For Zn2CdSe2S (Cm), the strain along [100] under uniaxial stress is sought at which the mean nearest-neighbour distance comes to 2.445 Å (within 0.001 Å). Calculations with PBE in GPAW were used for this. The available settings are limited to -1, -0.5, 0, +0.5 and +1 %.

Starting at 0 %, the result is 2.440 Å. The value so far is too low. Since stretching a crystal usually moves its atoms apart, the next run uses +0.5 %, which gives 2.443 Å. From a straight line through the two most recent results, the target should be met near +0.83 %. The run was made at +1 %, the nearest possible setting, giving 2.446 Å. The result is close enough to the target of 2.445 Å, and three runs were needed in total.